The target is a mean nearest-neighbour distance of 2.467 Å for CsHgF3 (cubic perovskite), within 0.001 Å. We calculate with PBE+D3(BJ) in SIESTA to locate the biaxial strain in the (001) plane that gives it. Runs are available at -1, 0, +1 and +2 % and at no other setting.

Our first run uses 0 % and returns 2.484 Å. With the value too high, the study turns to the side that the physics favours, because stretching a crystal usually moves its atoms apart. It runs -1 % and obtains 2.467 Å. The result lies within the tolerance, which ends the search after two runs.